The task in this entry is to find, among 8 crystals of two elements, one whose effective electron mass is 0.313 mₑ within 0.008 mₑ. Each candidate is calculated separately with WC in Quantum ESPRESSO 7.5. Before these calculations I relaxed the crystal structures with a different method, PBEsol. For each candidate, the table gives its band gap from earlier calculations.

| candidate | structure | band gap (eV) |
|---|---|---|
| B6Sb | R-3m | 2.0 |
| HfO2 | P2_1/c | 4.0 |
| SnO2 | P3_221 | 1.7 |
| GeO2 | P3_221 | 3.4 |
| InP | zinc blende | 0.5 |
| SiGe | P-3m1 | 0.4 |
| GaP | zinc blende | 1.4 |
| B6P | R-3m | 2.4 |

The choice is guided by a trend seen earlier for crystals of two elements. Where the band gap is larger, the effective electron mass is mostly larger as well.

I start with B6P and obtain 0.374 mₑ. That is too high, so I turn to a crystal with a smaller band gap: SnO2, whose band gap is 1.7 eV. It gives 0.311 mₑ. The search is complete after two runs, since this is the crystal sought.